## NaN3 (C2/m): lattice parameter b against pressure

Question: at which pressure does the lattice parameter b of NaN3 (C2/m) reach 3.551 Å, within 0.010 Å? Calculations with PBEsol in Quantum ESPRESSO answer it. We can run at 0, 1.5, 3, 4.5 and 6 GPa only.

The first run, at 0 GPa, gives 3.666 Å.

Pressure usually shortens the lattice parameters. With the current value too high, the next setting is 3 GPa, which yields 3.554 Å. This meets the target of 3.551 Å within tolerance, and no further runs are needed.